Target: an effective electron mass of 0.425 mₑ, within 0.030 mₑ. Candidates: 12 crystals of space group Amm2. Each is calculated in turn with WC in SIESTA.

Earlier calculations give the minimum direct gap for every candidate. The table lists them.

```
candidate   minimum direct gap (eV)
MgCd3Te4                       1.05
MgCd3Se4                       0.98
Na5LiS6                        1.53
MgCd3S4                        1.55
BaTi2SnO6                      1.18
TaTlF8                         1.67
HfTiPb2O6                      2.58
Zn3HgSe2S2                     0.82
Sr2ScNbO6                      1.37
NaLuTi2O6                      2.79
Zn3CdO4                        0.40
Sr2ZrTiO6                      2.42
```

Guide for the search: earlier results for crystals of space group Amm2. In these, the effective electron mass is mostly larger where the minimum direct gap is larger.

First, Zn3CdO4 is tried. Its effective electron mass is 0.108 mₑ. Too low. The next pick is MgCd3Se4, whose minimum direct gap is larger, at 0.98 eV. It gives 0.090 mₑ. The rule of thumb fails for MgCd3Se4. Its result lies further from the target. Other factors besides the minimum direct gap matter. Since the value is too low, MgCd3S4 follows. Its minimum direct gap of 1.55 eV is larger. The calculation gives 0.154 mₑ. Since the value is too low, TaTlF8 follows. Its minimum direct gap of 1.67 eV is larger. The calculation gives 0.426 mₑ. TaTlF8 meets the target with 0.426 mₑ. The search took four runs.